At which biaxial strain in the (001) plane does the density of Ta6CN2 (C2/m) come to 15.69 g/cm³, within 0.03 g/cm³? This is determined here with r2SCAN calculations carried out in VASP. For this question, the available settings are -2.4, -1.2, 0, +1.2 and +2.4 %. Runs at any setting in between cannot be made.

The initial run is made at 0 % and gives 15.34 g/cm³. So far the value is too low. Since stretching a crystal usually lowers its density, the next setting should lie on the side that corrects this, and -2.4 % was chosen. It gave 15.69 g/cm³. The value now agrees with the target of 15.69 g/cm³ within the tolerance, and the search is complete after two runs.